The aim was to find the biaxial strain in the (0001) plane at which the in-plane stress of In4SbAs3 (P3m1) reached −0.681 GPa, within 0.100 GPa. This was answered with GFN1-xTB calculations in tblite. Only the settings -1.6, -0.8, +0.8 and +1.6 % were available for the runs.

At +0.8 %, the first run gave 0.652 GPa. Because more stretching needs more tensile stress and the value so far was too high, the setting −1.6 % was tried next. It gave −1.270 GPa.

From the last two runs, a linear estimate pointed to about −0.86 %. At −0.8 %, the nearest setting available, the result was −0.623 GPa. The search closed at −0.8 %, where the value of −0.623 GPa met the target of −0.681 GPa.